We search for the biaxial strain in the (001) plane that brings the mean nearest-neighbour distance of Mg5ZnO6 (C2/m) to 2.0948 Å within 0.0040 Å, using SevenNet-0 in SevenNet. Runs are available at -2, -1, 0, +1 and +2 % and at no other setting.

The first run, at 0 %, gives 2.1227 Å. It is known that stretching a crystal usually moves its atoms apart. As the present result is too high, the search continues with −2 % and finds 2.0871 Å. The runs at −2 % and 0 % enclose the target. We choose −1 % in between and obtain 2.1057 Å. Between −2 % and −1 %, two adjacent settings, the result passes through 2.0948 Å. Neither setting comes within the tolerance, and the search ends here. −2 % lies closest with 2.0871 Å. A straight line through both results meets the target at about −1.6 %.

The following table records all runs of this study in the sequence in which we perform them.

| strain (%) | mean nearest-neighbour distance (Å) |
|---|---|
| 0 | 2.1227 |
| −2 | 2.0871 |
| −1 | 2.1057 |